Selection of a crystal by density from crystals of four elements

The aim was to find which of 12 crystals of four elements had a density of 6.75 g/cm³, within 0.10 g/cm³. The density was calculated with LDA in SIESTA, one candidate at a time. The mean atomic mass was already known for every candidate, as listed below.

| candidate | structure | mean atomic mass (u) |
|---|---|---|
| Zr2SiGeO8 | I-4 | 34 |
| ZnCdHgSe3 | P3m1 | 103 |
| ZrMo3Te3Se5 | P3m1 | 96 |
| TiMoSeS3 | P3m1 | 53 |
| ZrZnSeO2 | P4/mmm | 54 |
| Sc2TaNbO8 | Cm | 41 |
| Ti2NbMoS8 | P-6m2 | 45 |
| Zn5Te2SeS2 | R3m | 73 |
| TaSbP2I2 | P-6m2 | 103 |
| NbMo3SiC3 | Immm | 56 |
| V2MnCrO7 | C2 | 29 |
| Ti3VW2N6 | Amm2 | 54 |

Since earlier results for crystals of four elements had mostly paired a higher mean atomic mass with a higher density, this relation was used to pick the next candidate.

The first candidate, Sc2TaNbO8, gave a density of 5.13 g/cm³.

Since the value was below the target, the search moved to a higher mean atomic mass with Zn5Te2SeS2, at 73 u, which gave 5.38 g/cm³.

The value lay below the target. ZnCdHgSe3, with a higher mean atomic mass of 103 u, was calculated next and gave 6.71 g/cm³.

This crystal met the tolerance, and the search stopped after three runs.